To find the biaxial strain in the (0001) plane that gives Zn2SeS (P3m1) a mean nearest-neighbour distance of 2.385 Å (within 0.001 Å), we ran a series of r2SCAN calculations in VASP 6.6.1. For this question, the choice is limited to 0, +0.75, +1.5 and +2.25 %, since those are the only settings at which runs are possible.

The first run, at 0 %, gives 2.364 Å. The current value is too low, and stretching a crystal usually moves its atoms apart. This points to +1.5 % as the next setting. The run gives 2.378 Å.

A straight line through the last two runs reaches the target at about +2.25 %. The nearest available setting is +2.25 %, which gives 2.385 Å. That result is close enough to the target, and the search ends.

All of the runs discussed so far are summarised below, in the order in which they were performed.

```
strain (%)  mean nearest-neighbour distance (Å)
0                                         2.364
1.5                                       2.378
2.25                                      2.385
```